Among 11 crystals that contain nickel, one with a volume per atom of 7.8 Å³, within 0.2 Å³, is sought. Candidates are calculated one at a time with MACE-MPA-0 in MACE. Known values of mean atomic mass for the candidates:

| candidate | mean atomic mass (u) |
|---|---|
| FeNiB2 (P2_1/m) | 34 |
| CoNi2RuSi4 (Pm) | 49 |
| NiPd5Ge3 (Amm2) | 90 |
| ZnAl2Ni (P2_1/m) | 45 |
| Ni2CuSn (F-43m) | 75 |
| Co2NiRuSi8 (Cm) | 42 |
| Ni6Sn2P (P-62m) | 69 |
| Co2NiPdGe4 (Pm) | 72 |
| Hf2NiIr (P4/mmm) | 152 |
| Fe2Ni3 (Immm) | 58 |
| Fe3CoNi2Sn6 (Cmmm) | 88 |

The choice is guided by earlier results for crystals that contain nickel: where the mean atomic mass is higher, the volume per atom is mostly larger as well.

The first result, for Hf2NiIr, is 17.0 Å³.

The value is too high, so FeNiB2 is tried next for its lower mean atomic mass of 34 u. It gives 7.9 Å³.

Being close enough to 7.8 Å³, this crystal ends the search.